Target: a volume per atom of 9.45 Å³ for Si2GeSnO8 (Immm), within 0.01 Å³, reached by adjusting the strain along [100] under uniaxial stress. Method: rigid-ion Morse, in LAMMPS. The possible settings for a run are limited to -2, -1, 0, +1 and +2 %, so the answer has to be found among these values.

At 0 %, the starting point, the calculation gives 9.48 Å³. The value so far is too high. Since stretching a crystal usually gives it more volume, the next run moves to -1 %, which gives 9.45 Å³. With this the target of 9.45 Å³ is met within the tolerance, and the search is complete.